The question is which of 8 crystals that contain zinc has a minimum optical phonon frequency of 46 cm⁻¹, within 4 cm⁻¹. The minimum optical phonon frequency is calculated for one candidate at a time with PBE+D3(BJ) in GPAW 26.7.0.

The volume per atom values below come from earlier calculations, one for each candidate.

| candidate | volume per atom (Å³) |
|---|---|
| ZnHgSbI (P3m1) | 33.3 |
| Zn2PI (P3m1) | 25.2 |
| ZnTe (P6_222) | 25.2 |
| ZnSnO2 (P4mm) | 16.7 |
| Zn2PBr (P3m1) | 23.4 |
| ZnHgAsI (P3m1) | 29.3 |
| ZnBeS2 (P3m1) | 16.7 |
| ZnHgPI (P3m1) | 27.3 |

Among crystals that contain zinc, the earlier results show a trend: a larger volume per atom mostly comes with a lower minimum optical phonon frequency. This tells us where to look.

I started with ZnHgPI, whose minimum optical phonon frequency comes out as 22 cm⁻¹. The value is below the target. A crystal with a smaller volume per atom is needed, so I took Zn2PI (volume per atom of 25.2 Å³), and it gives 44 cm⁻¹. So this is the one, and the search ends after two runs.